Search for the thickness of a film with (001) faces that gives Ga2O3 (C2/m) a target minimum direct gap

At which thickness of a film with (001) faces does the minimum direct gap of Ga2O3 (C2/m) come to 1.12 eV, within 0.01 eV? Calculations with PBEsol, run in the unnamed code, are used to answer this. Runs are restricted to the settings 5.6, 11.3, 16.9 and 22.6 Å.

A first run at 11.3 Å gives 1.17 eV.

This is too high. With one run, the direction is not yet known, so a second run is made at 22.6 Å, giving 1.10 eV.

The target lies between the results at 11.3 Å and 22.6 Å. Next, 16.9 Å is run, between the two, giving 1.12 eV.

This is close enough to the target. The search was completed in three runs.